## Finding the share of Ga replaced by In that gives AlGa2SbAs2 (P3m1) a wanted mean nearest-neighbour distance

For AlGa2SbAs2 (P3m1), we look for the share of Ga replaced by In that brings the mean nearest-neighbour distance to 2.55 Å, within 0.01 Å. Each setting is calculated with PBEsol, using the unnamed plane-wave code. The calculations are limited to 0, 16.7, 66.7, 83.3 and 100 %, and no other settings are possible.

Run 1 is at 100 %. It gives 2.61 Å. Next run: 66.7 %, which gives 2.54 Å. It was chosen because the first run used a setting at one end of the range and gave too high a value, so all remaining candidates lie on one side. Since this lies within the tolerance, the setting is accepted and the search ends.